This search determines the biaxial strain in the (110) plane that gives LiIn2Ru (Heusler) a maximum zone-centre phonon frequency without LO shift of 357 cm⁻¹ within 1 cm⁻¹. Each run is a PBEsol calculation in the unnamed code. Results can be obtained for 0, +1.5, +3 and +4.5 %, and for no setting in between or beyond.

A first run at +3 % yields 366 cm⁻¹. A second run at +4.5 % is needed to establish the direction, since the first value is too high. It gives 371 cm⁻¹. Fitting a straight line to the last two results puts the target near +0.3 %. The run is made at 0 %, the nearest available setting, giving 346 cm⁻¹. From a straight line through the two latest points, the target lies at about +2.0 %. At +1.5 %, the nearest setting, the result is 357 cm⁻¹. With this result the target of 357 cm⁻¹ is met within the tolerance, after four runs in total.